## CuSbI2Cl2 (P3m1): the pressure that gives the wanted density

Calculations with PBE+D3+U in VASP 6.6.1 are used to find the pressure at which CuSbI2Cl2 (P3m1) has a density of 5.5 g/cm³, to within 0.1 g/cm³. No settings other than 0, 1, 2 and 3 GPa were considered in the runs.

Starting at 0 GPa, a value of 4.9 g/cm³ is obtained. So far the value is too low. 2 GPa is tried next, since pressure raises the density. It gives 5.3 g/cm³. Linear estimation from the last two results gives about 3.0 GPa. At 3 GPa, the nearest setting available, 5.5 g/cm³ is obtained. The target of 5.5 g/cm³ is met within the tolerance, and the search is stopped.